Here I determine, with PBEsol calculations in VASP, the thickness of a film with (110) faces at which Si2N2O (Cmc2_1) has a minimum direct gap of 3.538 eV within 0.020 eV. My calculations cover 4.7, 9.4, 14.1 and 18.8 Å and nothing else.

Starting at 9.4 Å, I get 3.826 eV.

The value is too high. With only one run the direction is unknown, so I try 18.8 Å next, which gives 3.926 eV.

Since the last step led away from the target, I switch to 4.7 Å on the other side and obtain 3.546 eV.

With 3.546 eV at 4.7 Å, the search ends after three runs.